### Finding the thickness of a film with (010) faces that gives VW (Cmmm) the density of states near the Fermi level we want

Which thickness of a film with (010) faces gives VW (Cmmm) a density of states near the Fermi level of 1.13 states/eV per atom, to within 0.03 states/eV per atom? We find out by calculating with LDA in VASP 6.6.1. We take the crystal structures as relaxed beforehand with PBEsol, and compute everything here on top of them. The runs are limited to 4.4, 6.6, 8.8 and 11 Å, and nothing in between.

The first run, at 11 Å, gives 0.88 states/eV per atom. Starting at an end of the range, we get a value that is too low. That leaves one direction to search in. 6.6 Å comes next and gives 1.14 states/eV per atom. We are within the tolerance now, so we can stop. In total it takes two runs.